The aim is the share of Mo replaced by W that brings the transverse speed of sound of Mo (bcc) to 3.091 km/s within 0.030 km/s. The calculations use PBEsol in the unnamed code. Calculations are available only at 0, 25, 50, 75 and 100 %.

The calculation at 0 %, the starting point, gives 3.447 km/s. At the extreme setting the first result was too high, which leaves settings on one side only. The next run, at 25 %, gave 3.213 km/s. The change went the right way but fell short. Continuing to 75 % gives 2.942 km/s. A straight line through the two most recent points meets the target near 48 %. The run at 50 %, the nearest possible setting, yields 3.077 km/s. This value falls within the tolerance, and no further runs are needed.